Among 14 crystals that contain gallium, we search for one with an effective electron mass of 0.57 mₑ within 0.02 mₑ. Candidates are computed one by one using rev-vdW-DF2 in VASP. Previously calculated values of the band gap for all candidates are collected in the table that follows.

\begin{tabular}{lrr}
\hline
candidate & structure & band gap (eV) \\
\hline
GaIn3Se3S & Cm & 0.3 \\
Ga2InSe3 & Cm & 0.4 \\
Ga2SeS & P-6m2 & 1.0 \\
Ga3In5S8 & Cm & 0.8 \\
Ga3InSe4 & P3m1 & 0.4 \\
GaB3P2N2 & P-6m2 & 0.7 \\
GaAlN2 & P3m1 & 2.2 \\
AlGa2BN4 & P-6m2 & 1.5 \\
Ga2SeS & Imm2 & 1.1 \\
GaB2N3 & Amm2 & 3.2 \\
AlGa2BN4 & P-42m & 2.9 \\
AlGa4InN6 & P3m1 & 0.9 \\
GaB3P2N2 & R3m & 0.7 \\
GaBAsP & R3m & 0.7 \\
\hline
\end{tabular}

The choice of candidates relies on a trend from earlier results for crystals that contain gallium: a larger band gap mostly goes with a larger effective electron mass.

1. We begin with AlGa2BN4 (P-42m), obtaining 0.29 mₑ.
2. A larger band gap is needed, and GaB2N3 (3.2 eV) is calculated next, returning 0.56 mₑ.

With this, the crystal sought is found after two runs.